The question is at which strain along [110] under uniaxial stress the transverse strain of CaTiO3 (I4/mcm) reaches -0.17 %, within 0.03 %. Calculations with r2SCAN in the unnamed code answer it. Calculations are available only at -1.5, -0.75, +0.75 and +1.5 %.

The first run, at +1.5 %, gives -0.29 %.

The result is too low, and because a crystal that is stretched in one direction usually shrinks across it, the search moves to -0.75 %, where the value is 0.15 %.

By a linear estimate from the last two runs, the target lies at about +0.89 %. The nearest setting, +0.75 %, yields -0.15 %.

With this value inside the tolerance, no further runs are needed.